# Which of the crystals that contain lithium has the required volume per atom

Which of 16 crystals that contain lithium has a volume per atom of 32.5 Å³, within 0.5 Å³? To answer this, we calculate the volume per atom of one candidate after another with PBEsol in VASP.

The table below gives the mean atomic mass of every candidate, which is known beforehand.

| candidate | structure | mean atomic mass (u) |
|---|---|---|
| NaLi2H3 | P-3m1 | 6.6 |
| LiHf2InO6 | R3 | 57.5 |
| BaLiBi | P-6m2 | 117.8 |
| LiAgSe | P4/nmm | 64.6 |
| LiCu7O4 | P2/m | 43.0 |
| LiCuBrF | P3m1 | 42.3 |
| Li3NbV3O8 | C2/m | 26.3 |
| Li2NbSe2 | P-4m2 | 52.9 |
| LiHgC12 | P6/mmm | 25.1 |
| Li6Sb2Se5S | P1 | 50.9 |
| Li2NbSbSe6 | R-3 | 70.2 |
| LiAg3C2O6 | P1 | 37.5 |
| LiTiS2 | P-3m1 | 29.7 |
| Li4Sn2SO5 | Cm | 31.4 |
| LiHg3O2 | R-3m | 106.8 |
| Li6InAuS4 | R-3 | 40.1 |

Since earlier results for crystals that contain lithium show that a higher mean atomic mass mostly accompanies a larger volume per atom, we let the mean atomic mass guide the choice.

For Li3NbV3O8, the first candidate, the volume per atom is found to be 9.5 Å³. As the result is too low, we proceed to BaLiBi, whose mean atomic mass of 117.8 u is higher. The calculation gives 32.6 Å³. This meets the requirement, and the search is complete after two runs.